We want a band gap of 0.183 eV for Si3Ge (P-4m2), within 0.010 eV. The setting to change is the biaxial strain in the (100) plane. All runs are PBE calculations in GPAW. The available settings are 0, +1.2, +2.4 and +3.6 %. Runs at any other setting are not possible.

The first run, at +1.2 %, gives 0.311 eV. We are above the target. To find the direction, we also run at +2.4 %. This gives 0.241 eV. We draw a straight line through the last two results. It meets the target near +3.4 %. We run at +3.6 %, the closest setting, and get 0.181 eV. This meets the target. The search is over after three runs.